**Which of the films with (001) faces that contain selenium has the wanted work function**

Which of 10 films with (001) faces that contain selenium has a work function of 2.30 eV, within 0.09 eV? We calculate the work function with PBE in Quantum ESPRESSO, one candidate at a time. The table below lists the mean nearest-neighbour distance of every candidate, taken from earlier calculations.

| candidate | crystal structure | film | mean nearest-neighbour distance (Å) |
|---|---|---|---|
| RhSe2(001) | Pa-3 | 6.1 Å | 2.49 |
| Ti3Se2O4(001) | – | 9 Å, Se at the surface | 1.97 |
| LaLu2Se3(001) | – | 9 Å, Lu at the surface | 2.87 |
| PdSe2(001) | Pa-3 | 9.4 Å | 2.47 |
| TeSe2(001) | – | 10 Å, Se at the surface | 2.79 |
| Ge3Se2O4(001) | – | 9 Å, Se at the surface | 1.97 |
| Cr3Se4(001) | C2/m | 5.7 Å | 2.34 |
| Co3Se4(001) | C2/m | 16.1 Å | 2.33 |
| LaSe(001) | rock salt | 9.2 Å | 2.97 |
| TeSe(001) | P4/mmm | 9.4 Å | 2.82 |

Earlier results for films with (001) faces that contain selenium show that those with a larger mean nearest-neighbour distance mostly have a smaller work function, and this guides the choice of the next candidate. The first candidate, Co3Se4(001), gives 5.02 eV. The result lies above the target. We therefore turn to LaSe(001), whose mean nearest-neighbour distance of 2.97 Å is larger, and obtain 2.32 eV. This value meets the target of 2.30 eV, so the search has found its crystal.